Which biaxial strain in the (001) plane gives NbVN2 (Pmm2) the maximum zone-centre phonon frequency without LO shift we want

The question is at which biaxial strain in the (001) plane the maximum zone-centre phonon frequency without LO shift of NbVN2 (Pmm2) reaches 628.20 cm⁻¹, within 0.60 cm⁻¹. I answer it with r2SCAN calculations in the unnamed plane-wave code. The available runs cover -0.8, 0, +0.8 and +1.6 %, with nothing in between.

At -0.8 %, the first run comes out at 632.18 cm⁻¹. The first run was made at an extreme of the available settings, and the value obtained was too high. Only the settings on one side therefore remain, and 0 % is taken next. It gives 627.99 cm⁻¹. That settles it: 0 % gives 627.99 cm⁻¹, within range of 628.20 cm⁻¹. By interpolation between the runs, the value would be exactly 628.20 cm⁻¹ at about -0.040 %.